SrTe (rock salt): choice of biaxial strain in the (001) plane for a target band gap

HSE06@PBE calculations in GPAW 26.7.0 are used to find the biaxial strain in the (001) plane that gives SrTe (rock salt) a band gap of 2.31 eV. A result within 0.01 eV counts as a match. PBEsol was used for the preceding structure relaxation. Runs are available only at -1.5, 0, +1.5 and +3 %.

The search starts at 0 %. The result there is 2.40 eV. The value is above the target. A second run at +1.5 % is needed to find the direction. It gives 2.46 eV. The last two points, joined by a straight line, meet the target at about −2.2 %. The closest setting on offer is −1.5 %. There the value is 2.31 eV. This lies close enough to the target of 2.31 eV. The search stops after three runs.